The candidates are 13 crystals of space group P-4m2. The goal is a formation energy of -2.527 eV/atom, within 0.090 eV/atom. We calculate the formation energy of one candidate after another, with r2SCAN in the unnamed code.

For every candidate, the mean atomic mass is already available:

```
candidate      mean atomic mass (u)
Zr2PdSb3                     109.02
HfGeO4                        52.52
In2Au2SnSb                   144.01
InCuSe2                       84.08
Zr2HfTiSe8                    86.71
ZnPbS2                        84.17
NbBiO4                        60.98
Ti2Al2Cu2PtIr                 83.01
TaIr2Mo5                     130.64
Zn4Te3Se                      90.41
La2AgAuSb4                   133.71
Hf2AgSb3                     138.36
LuTaO4                        69.99
```

Earlier results for crystals of space group P-4m2 help here. In these, the formation energy is mostly higher when the mean atomic mass is higher.

First candidate: Ti2Al2Cu2PtIr. Result: -0.755 eV/atom. That is too high. So a crystal with a lower mean atomic mass is next: HfGeO4, with 52.52 u. It gives -2.517 eV/atom. The result meets -2.527 eV/atom. This is the crystal we sought, found after two runs.